### Screening of crystals that contain scandium for a chosen band gap

This section looks among 9 crystals that contain scandium for one whose band gap lies within 0.06 eV of 1.08 eV. Each candidate was calculated in turn with PBEsol in SIESTA. Earlier calculations provide the following values of the mean nearest-neighbour distance for the candidates.

```
candidate   structure  mean nearest-neighbour distance (Å)
Sc2GaInN4      P4/mmm                               2.1545
Lu3Sc2N5         R-3m                               2.2980
ScAlCu2O4        C2/m                               1.8772
ScGaCu2S4       I-42m                               2.3087
Sc2GeTe          R-3m                               2.7718
Sc3Ga2N5         C2/m                               2.1308
Sc2AlIn2N5       C2/m                               2.1817
Lu2ScGaSe6      P-6m2                               2.6333
YSc6InN8         C2/m                               2.2321
```

Among crystals that contain scandium, a larger mean nearest-neighbour distance has mostly gone with a smaller band gap in earlier results. This guided the choice of candidates. I began with Sc2GaInN4, which gave 0.26 eV. This is too low, so I turned to a crystal with a smaller mean nearest-neighbour distance: ScAlCu2O4, whose mean nearest-neighbour distance is 1.8772 Å. It gave 2.04 eV. A straight line through the last two results put the target at a mean nearest-neighbour distance of about 2.0268 Å. Of the remaining candidates, Sc3Ga2N5 came nearest (2.1308 Å) and gave 1.08 eV. Its value matches the target of 1.08 eV within the tolerance, so this is the crystal I was looking for.